**Finding the share of Ta replaced by Bi at which Ta2O5 (Cmmm) reaches a target lattice parameter a**

Calculations at the SG4 level in VASP were used to locate the share of Ta replaced by Bi at which Ta2O5 (Cmmm) attains a lattice parameter a of 3.8670 Å, to within 0.0030 Å. Runs can be carried out only at 0, 8.33, 12.5 and 25 %, with no intermediate settings.

The search starts at 0 % with a result of 3.8496 Å.

With the first run placed at one end of the range of settings and its result too low, all remaining candidates lie on a single side. Among them, 12.5 % comes next, and it gives 3.8742 Å.

A straight line through the last two runs reaches the target at about 8.8 %. The nearest available setting is 8.33 %, which gives 3.8655 Å.

With this result inside the tolerance, the search stops, having taken three runs in total.